Suppose we need a density of 12.41 g/cm³, within 0.30 g/cm³, and have 13 crystals that contain niobium to choose from. Using PET-OMat-S in UPET 0.3.1, we calculate the density of one candidate after another. Here are the candidates with their known mean atomic mass:

| candidate | structure | mean atomic mass (u) |
|---|---|---|
| Ba2NbAlO6 | P4/mmm | 49.05 |
| TaNb3P4 | Cmmm | 72.95 |
| NbWSi2Ge2 | Cmmm | 79.70 |
| Hf3NbN4 | Pm-3m | 85.55 |
| Sc2TaNbRu4Si4 | Pm | 73.37 |
| Ta3NbO10 | Cm | 56.84 |
| HfNbN2 | C2/m | 74.85 |
| TaNbVC3 | P-6 | 60.14 |
| NbCrAlC | P6_3mc | 45.97 |
| NbCo2Ir | Heusler | 100.75 |
| NbV | P2_1/m | 71.92 |
| Nb3CrC2N2 | Cm | 47.84 |
| Nb3Al | Pm-3n | 76.43 |

For crystals that contain niobium, earlier results suggest that the density is mostly higher when the mean atomic mass is higher. We let this guide the search.

1. The first candidate is TaNbVC3, with a density of 8.75 g/cm³.
2. Since the value is too low, the next candidate has a higher mean atomic mass: Hf3NbN4 with 85.55 u, giving 12.37 g/cm³.

That matches 12.41 g/cm³ closely enough, and we have found our crystal.